A target band gap of 1.228 eV for ZnSnS2 (P-6m2), within 0.020 eV, is approached by varying the pressure, with each run computed using HSE06@PBE in GPAW 26.7.0. Structural relaxation was performed separately, using rev-vdW-DF2, before the properties were computed. The accessible settings were limited to 0, 0.5, 1 and 1.5 GPa, and no intermediate values were considered.

The first run, at 1 GPa, gives 0.882 eV. The result is too low. Since a single run does not indicate which direction to take, a further calculation at 0.5 GPa is made, yielding 1.042 eV.

The target is estimated at roughly -0.08 GPa by a straight line through the last two points. The calculation is performed at the nearest available setting, 0 GPa, giving 1.234 eV. This result is within the tolerance, so the search was concluded.